This search looks for a longitudinal speed of sound of 4.50 km/s, within 0.10 km/s, among 11 crystals of space group Cm, calculating one candidate at a time with PET-OMat-S in UPET.

Earlier calculations provide these volumes per atom for the candidates:

```
candidate,volume per atom (Å³)
Al4InAs2P3,22.8
Al6SbAs5,24.6
Al2GaCd3As3Se3,26.4
Co2RhIr,12.6
Al6NiPt3Ru2,13.8
ZnCdHg3Te4Se,33.9
TiVSiGe,14.8
Co3RhRu,12.0
Pb4Se5S3,28.9
ZrTi6C2N5,10.2
NbBiSe4,29.0
```

The choice draws on earlier results for crystals of space group Cm: there, a larger volume per atom usually comes with a lower longitudinal speed of sound. The first candidate is Al4InAs2P3, with a longitudinal speed of sound of 6.06 km/s. The value exceeds the target, which points to a larger volume per atom. NbBiSe4, with 29.0 Å³, gives 1.94 km/s. Drawing a straight line through the two latest points gives a volume per atom near 25.1 Å³, so Al6SbAs5 (24.6 Å³) is next. It gives 5.57 km/s. A straight line through the last two results puts the target at a volume per atom of about 25.9 Å³. Of the remaining candidates, Al2GaCd3As3Se3 comes nearest, at 26.4 Å³, and gives 4.22 km/s. After four runs, the search stops without a result. The results and the search rule place the wanted volume per atom between 24.6 Å³ and 26.4 Å³. None of the untried candidates lies in this interval. The nearest value came from Al2GaCd3As3Se3: 4.22 km/s.